## Setting the minimum direct gap of Ga3AsP2 (P3m1) by varying the strain along [0001] under uniaxial stress

This part of the report searches for the strain along [0001] under uniaxial stress that gives Ga3AsP2 (P3m1) a minimum direct gap of 1.255 eV, within 0.010 eV, based on calculations with PW91 in GPAW 26.7.0. The crystal structures used here had already been relaxed with LDA before these calculations were carried out. Only the settings 0, +0.75, +1.5 and +2.25 % were available for the runs.

A first run was made at 0 % and gave 1.476 eV. Run one used an end setting and came out too high. That leaves settings on one side only. Next is +1.5 %, which gives 1.343 eV.

A linear estimate from the last two runs puts the target near +2.49 %, so I chose the nearest available setting, +2.25 %, where the result is 1.257 eV. Since this result lies within the tolerance, the search was complete after three runs.